Finding the biaxial strain in the (0001) plane that gives ZnBeTeSe (P3m1) a chosen density

Our goal: tune the biaxial strain in the (0001) plane until the density of ZnBeTeSe (P3m1) comes to 5.34 g/cm³, to within 0.01 g/cm³. Each run is a PET-OMat-S+D3(BJ) calculation done in UPET 0.3.1. The list of possible settings is short: -1.5, -1, -0.5 and 0 %. Nothing outside that list can be run.

We begin at 0 %, which gives 5.26 g/cm³. The result is too low. It helps to recall that stretching a crystal usually lowers its density. Following that, we try -0.5 %, which gives 5.30 g/cm³. From the last two runs, a linear estimate says about -1.00 %. We go to -1 %, as close as we can get, and the result is 5.34 g/cm³. This result is close enough to the target of 5.34 g/cm³, which ends the search.

Here are all the runs described above, in the order they were made.

```
strain (%)  density (g/cm³)
0                      5.26
-0.5                   5.30
-1                     5.34
```